For BeS (zinc blende), the strain along [111] under uniaxial stress is sought at which the phonon-limited electron mobility at 300 K comes to 619.23 cm²/(V s), with a tolerance of 7.00 cm²/(V s). The runs are PBEsol calculations performed in Quantum ESPRESSO 7.5. Mobilities combine HSE06 bands (VASP) with GGA electron–phonon couplings (Quantum ESPRESSO). The set of settings at which runs are possible is limited to -3, -1.5, 0, +1.5 and +3 %.

The initial run is made at 0 % and yields 573.49 cm²/(V s). This is below the target. To establish which way the value changes, a second run is made at +1.5 %, with the result 531.01 cm²/(V s). A straight line through the last two runs reaches the target at about −1.6 %. The nearest available setting, −1.5 %, gives 596.59 cm²/(V s). A linear estimate from the last two runs gives about −2.5 %. Since −3 % is the nearest available setting, it is used next, yielding 619.50 cm²/(V s). The target, 619.23 cm²/(V s), is thus reached within the tolerance after four runs.